ScAl2Ga3N6 (Cm): locating a target lattice parameter c as a function of share of N replaced by C

The share of N replaced by C required for the lattice parameter c of ScAl2Ga3N6 (Cm) to reach 7.6581 Å, within a tolerance of 0.0070 Å, is located by a series of r2SCAN runs in VASP. No settings other than 0, 5.56, 8.33 and 16.67 % were available for the calculations.

An initial run at 0 % yields 7.6197 Å. The value from the first run at an extreme setting was found to be too low, which left settings on one side only. 8.33 % was taken next and gave 7.6710 Å. From a straight line through the two most recent results, the target is expected at about 6.2 %. At 5.56 %, the nearest available setting, 7.6545 Å is obtained. The result falls within the tolerance, and the search was terminated at this point.